# Picking a crystal by volume per atom from crystals of space group P6_3/mmc

Among 17 crystals of space group P6_3/mmc, I want the one whose volume per atom comes to 14.3 Å³ within 0.9 Å³. The volume per atom is calculated with MACE-MPA-0 in MACE, candidate by candidate. I already have the mean atomic mass for each of them:

| candidate | mean atomic mass (u) |
|---|---|
| CsTiBr3 | 84.10 |
| Ta4AlC3 | 98.35 |
| YAlCo3Si | 53.46 |
| Zr2TiN | 61.08 |
| CuS | 47.80 |
| LiBC | 9.92 |
| Hf2InN | 121.45 |
| TaGe | 126.79 |
| MgAlAu2 | 111.31 |
| NbFe2 | 68.20 |
| NaGaO2 | 31.18 |
| BaSn3 | 123.37 |
| Ru2C3 | 47.63 |
| GdCdHg | 156.75 |
| Re3Mo | 163.65 |
| LaMoGe3 | 90.55 |
| CrBe2 | 23.34 |

I go by a trend from earlier results for crystals of space group P6_3/mmc: the ones with a higher mean atomic mass mostly also have a larger volume per atom.

1. For NaGaO2, the first candidate, the volume per atom is 12.7 Å³.
2. The result is too low. Next is Ru2C3, with a mean atomic mass of 47.63 u, which is higher. It gives 9.3 Å³.
3. The result for Ru2C3 moved away from the target, against the rule of thumb, so mean atomic mass is not all that counts. I carry on. Since the value is too low, I pick CsTiBr3, whose mean atomic mass is higher at 84.10 u. Result: 34.3 Å³.
4. Drawing a straight line through the last two points, I expect the target near a mean atomic mass of 54.92 u. I take YAlCo3Si (53.46 u) and get 14.1 Å³.

This crystal meets the target of 14.3 Å³, and the search is over.